This section determines the pressure at which the lattice parameter a of AlPO4 (P3_121) equals 4.46 Å to within 0.03 Å, using PBEsol calculations in GPAW 26.7.0. The available runs are restricted to 0, 5, 10 and 15 GPa, and no intermediate settings can be computed.

The initial run is made at 5 GPa and yields 4.73 Å. The current value is too high. It is known that pressure usually shortens the lattice parameters. The search therefore moves to 15 GPa, which yields 4.45 Å. With this result inside the tolerance, the search ends. The setting at which the value would be exactly 4.46 Å is estimated by interpolation as about 14.64 GPa.